The search concerns which of 10 lanthanum-doped crystals has a change in volume per atom of 4.5 % to within 0.3 %. Candidates are evaluated one by one using r2SCAN in VASP. The distance to the site's neighbours of each candidate, as known from earlier calculations, is listed in the following table.

| candidate | crystal structure | defect | mean distance to neighbours (Å) |
|---|---|---|---|
| Sr3AlO4F | I4/mcm | La-doped, cell of 36 atoms | 2.8155 |
| YGa3 | Cu3Au type | La-doped, cell of 32 atoms | 3.0746 |
| TiO2 | I4_1/amd | La-doped, cell of 30 atoms | 2.3101 |
| YB2 | P6/mmm | La-doped, cell of 24 atoms | 2.7965 |
| Ba2CaWS6 | I4/m | La-doped, cell of 30 atoms | 3.1974 |
| ScBiO3 | R3c | La-doped, cell of 30 atoms | 2.3859 |
| BaCu2S2 | I4/mmm | La-doped, cell of 25 atoms | 3.1828 |
| SrCd2As2 | P-3m1 | La-doped, cell of 30 atoms | 3.1384 |
| Ba3Si4 | P4_2/mnm | La-doped, cell of 28 atoms | 3.2599 |
| YB6 | Pm-3m | La-doped, cell of 28 atoms | 3.0176 |

For lanthanum-doped crystals, it is known from earlier results that the change in volume per atom is mostly smaller where the distance to the site's neighbours is larger. This relation is applied when candidates are chosen.

For La-doped YB6, chosen as the starting candidate, the change in volume per atom is found to be 1.2 %. A smaller distance to the site's neighbours is sought next because the value is too low, and La-doped YB2, with a distance to the site's neighbours of 2.7965 Å, gives 2.3 %. Linear estimation based on the last two results indicates a distance to the site's neighbours of roughly 2.3543 Å. The candidate nearest to this, La-doped ScBiO3 at 2.3859 Å, results in 4.5 %. This result is within the tolerance, so this crystal was identified as the one sought.